Among 10 crystals that contain aluminium, one with a formation energy of -1.383 eV/atom, within 0.030 eV/atom, is sought. Calculations use PBE in VASP, for one candidate at a time. For each candidate, the volume per atom is known from earlier work. The table collects these results.

| candidate | structure | volume per atom (Å³) |
|---|---|---|
| ZnAl2Se4 | Aem2 | 24.90 |
| SrAl2In2 | Imm2 | 26.01 |
| AlAu | P2_1/m | 17.63 |
| Al2InSb2N | I-4m2 | 23.08 |
| AlIn4SbAs5P | Cm | 28.64 |
| AlGa2P3 | Cm | 20.87 |
| Al5InSb6 | P31m | 31.15 |
| Ti4AlCN4 | R3m | 9.57 |
| AlNi2As | Pmn2_1 | 13.55 |
| AlGa4Sb2As2P | Cm | 25.41 |

The choice follows a trend seen in earlier results for crystals that contain aluminium. Those with a larger volume per atom mostly have a higher formation energy.

1. The first candidate is AlAu. Its formation energy comes out at -0.409 eV/atom.
2. The result is too high. We turn to a smaller volume per atom and choose Ti4AlCN4 (9.57 Å³). It yields -1.380 eV/atom.

The crystal matches the target within the tolerance. The search ends.